## Finding the pressure that gives Ba2ZrTiO6 (P4/mmm) a desired lattice parameter a

For Ba2ZrTiO6 (P4/mmm), the pressure is sought at which its lattice parameter a comes to 4.1170 Å, within 0.0040 Å, by means of rigid-ion Morse calculations performed with LAMMPS 22 Jul 2025. Calculations are available only at 0, 2.5, 5 and 10 GPa, so the answer can be given only in terms of these settings.

The search begins at 0 GPa, where the calculation yields 4.1470 Å. It is established that pressure usually shortens the lattice parameters. As the value found up to this point is too high, the search continued at 5 GPa, where the calculation gave 4.1091 Å. With the target lying between the values found at 0 GPa and 5 GPa, the search continues at 2.5 GPa, between these two settings, where the result is 4.1274 Å. At this point the search stops without success. The results for 2.5 GPa and 5 GPa enclose the target of 4.1170 Å, yet these neighbouring settings both miss the tolerance. Of the two, 5 GPa comes closest with 4.1091 Å, and a linear estimate between them puts the target at approximately 3.9 GPa.

For reference, the table that follows lists every run discussed so far, arranged in the sequence in which it was performed.

| pressure (GPa) | a (Å) |
|---|---|
| 0 | 4.1470 |
| 5 | 4.1091 |
| 2.5 | 4.1274 |